Matching a wanted electron affinity among films that contain fluorine

Goal: find which of 16 films that contain fluorine has an electron affinity of 3.42 eV, within 0.20 eV. Candidates are calculated one at a time with r2SCAN in the unnamed code.

The band gap of each candidate is known from earlier calculations:

```
candidate,crystal structure,film,band gap (eV)
La2SeNF(110),C2/m,15.1 Å,2.4
Ca3Br2F4(111),–,"9 Å, Br at the surface",4.8
LiF(110),rock salt,9.9 Å,6.9
Sr4Ca6S5F10(11-20),–,"10 Å, Sr at the surface",3.2
Ge3F(111),–,"10 Å, H-capped, F at the surface",0.5
MnNiF6(11-20),R-3,4.9 Å,0.4
K2TiF6(10-10),P-3m1,9.9 Å,5.5
Cd3H2F4(111),–,"10 Å, H at the surface",2.7
BaMgF4(010),Cmc2_1,21.9 Å,7.6
BaAlGeF(101),P4/nmm,7.7 Å,0.1
K2SiF6(110),Fm-3m,5.7 Å,7.9
ZnSnF6(10-10),R-3,7.6 Å,3.0
MoBiF6(10-10),R-3,4.9 Å,2.0
BaAgSeF(100),P4/nmm,8.6 Å,1.6
LaOF(0001),R-3m,20.1 Å,4.5
MgFeF4(100),Cmmm,6.7 Å,1.0
```

Among films that contain fluorine, a larger band gap has mostly gone with a smaller electron affinity in earlier results, and the choice follows this.

The first candidate is Sr4Ca6S5F10(11-20), with an electron affinity of 0.92 eV. Since the value is too low, we pick MnNiF6(11-20), whose band gap is smaller at 0.4 eV. The result is 7.98 eV. A linear estimate from the last two results places the target near a band gap of 2.2 eV. The closest remaining candidate is La2SeNF(110), at 2.4 eV, which gives 2.02 eV. Linear estimate from the last two results: band gap about 1.9 eV. Nearest remaining: MoBiF6(10-10), with 2.0 eV, giving 3.41 eV. This crystal is therefore the one looked for. Search complete after four runs.